**Finding the share of Te replaced by Sb at which Mg2Zn2Hg3Te7 (Cm) reaches a given maximum gap near the Fermi level**

Aim: find the share of Te replaced by Sb at which Mg2Zn2Hg3Te7 (Cm) has a maximum gap near the Fermi level of 0.807 eV (tolerance 0.030 eV). Method: r2SCAN, run in the unnamed code. Only 0, 4.76, 7.14 and 14.29 % can be run, and nothing else is available.

First run at 14.29 %: 0.327 eV.

A value below the target at the end of the range leaves only one direction open. The run with 4.76 % comes next and gives 0.789 eV.

That meets the target of 0.807 eV within tolerance. No further runs needed.